The target is a work function of 4.561 eV ± 0.080 eV. Among 13 films with (110) faces, candidates are calculated one by one using PBEsol (SIESTA 5.4.2).

Earlier calculations give the mean nearest-neighbour distance of each candidate:

| candidate | crystal structure | film | mean nearest-neighbour distance (Å) |
|---|---|---|---|
| LaMg3(110) | Fm-3m | 7.9 Å | 3.14 |
| Al5CoNi4(110) | P4/mmm | 4.0 Å | 2.47 |
| LiLu2Pt(110) | Heusler | 9.6 Å | 2.87 |
| Li2Zn3CuN3(110) | – | 10 Å, Cu at the surface | 1.98 |
| MgPd(110) | CsCl type | 4.5 Å | 2.68 |
| Ni2AuPt(110) | – | 8 Å, Au at the surface | 2.55 |
| CoNiCu2(110) | Pmmm | 6.1 Å | 2.39 |
| LiIn2Ru(110) | Heusler | 4.5 Å | 2.73 |
| FeNi2(110) | – | 7 Å, Fe at the surface | 2.39 |
| TiVCN(110) | P4/mmm | 6.2 Å | 2.02 |
| TiCu(110) | P4/nmm | 8.8 Å | 2.51 |
| RuO2(110) | I4_1/amd | 6.7 Å | 1.91 |
| LiMg(110) | CsCl type | 14.5 Å | 2.93 |

The selection is guided by earlier results for films with (110) faces: in these, the work function mostly falls as the mean nearest-neighbour distance rises.

The search starts with Li2Zn3CuN3(110): 4.375 eV. The result is too low. Next is a crystal with a smaller mean nearest-neighbour distance: RuO2(110), with 1.91 Å. It gives 4.609 eV. The crystal therefore matches the target of 4.561 eV within tolerance, after two runs.